Which of 10 crystals of space group P4mm has a minimum direct gap of 0.941 eV, within 0.050 eV? We answer this one candidate at a time. Each calculation uses LDA in GPAW 26.7.0. The structures used here come from a relaxation with r2SCAN+D3(BJ). The mean atomic mass is known for all candidates. The table gives it.

```
candidate	mean atomic mass (u)
MgTiO3	24
MgZrO3	33
MgSnO2	44
ZnSnO2	54
MgHfO3	50
MgSnO3	38
MgSn3O4	56
MgSn5O6	59
MgGeO3	29
CdSnO2	66
```

Among crystals of space group P4mm, a higher mean atomic mass mostly goes with a smaller minimum direct gap. Earlier results show this. We use it to pick the next candidate.

First candidate: MgGeO3, with a minimum direct gap of 2.569 eV. Too high. The next candidate needs a higher mean atomic mass. We take CdSnO2, at 66 u. The result is 0.913 eV. This crystal fits. The search is complete after two runs.